Here the task is to tune the pressure until the lattice parameter c of ScGe3H3O6 (R3m) is 4.60 Å, within 0.02 Å. The runs are done with r2SCAN in VASP. The available runs cover 0, 1.5, 3 and 6 GPa, and no other settings.

The first run, at 0 GPa, gives 4.95 Å.

So far the value is too high. Since pressure usually shortens the lattice parameters, the next run uses 3 GPa, which gives 4.59 Å.

This lies within the tolerance of the target, so no further runs are needed.